**Selecting by maximum atomic spin moment from a set of crystals of three elements**

Which of 8 crystals of three elements has a maximum atomic spin moment of 4.35 μB, within 0.08 μB? The maximum atomic spin moment is calculated with r2SCAN in the unnamed plane-wave code, one candidate at a time. The crystal structures used here had been relaxed beforehand with PBE.

The table below lists the density of states at the Fermi level for each candidate, taken from earlier calculations.

```
candidate           DOS at the Fermi level (states/eV per atom)
MgCoAu (Amm2)                                               0.5
Mn2AlGa (Pmmm)                                              0.5
Fe5Co2Pd3 (P4/mmm)                                          0.4
Mn3CrTe4 (C2/m)                                             0.3
Mn3CoTe4 (C2/m)                                             0.5
AlGaFe2 (P4/mmm)                                            1.0
Cr2NiTe4 (C2/m)                                             0.5
Fe5Co2Ni3 (P4/mmm)                                          0.8
```

We can be guided by a trend seen before in crystals of three elements: those with a higher density of states at the Fermi level mostly have a smaller maximum atomic spin moment. A calculation for Mn3CoTe4 comes first and yields 4.16 μB. The result is below the target. The next candidate should have a lower density of states at the Fermi level, so we take Fe5Co2Pd3 (0.4 states/eV per atom) and obtain 3.32 μB. Here the guide fails, since Fe5Co2Pd3 moved away from the target. The density of states at the Fermi level is only part of the story, so we keep searching. Since the value is too low, we look for a lower density of states at the Fermi level. Mn3CrTe4, at 0.3 states/eV per atom, gives 4.29 μB. That matches the target of 4.35 μB, and the search is complete.